**Finding the thickness of a film with (110) faces that gives LiF (rock salt) a wanted electron affinity**

We want the electron affinity of LiF (rock salt) to come to 0.619 eV, within 0.005 eV, by changing the thickness of a film with (110) faces. Calculations with r2SCAN in the unnamed plane-wave code show when it does. Keep in mind that runs can be done at 4.3, 7.2, 10.1 and 12.9 Å and nowhere in between.

We start at 10.1 Å and get 0.608 eV.

The result lies below the target. A second run at 12.9 Å shows which way to go: it gives 0.605 eV.

The value moved the wrong way. On the other side, at 7.2 Å, it is 0.622 eV.

That is close enough to 0.619 eV, so we stop.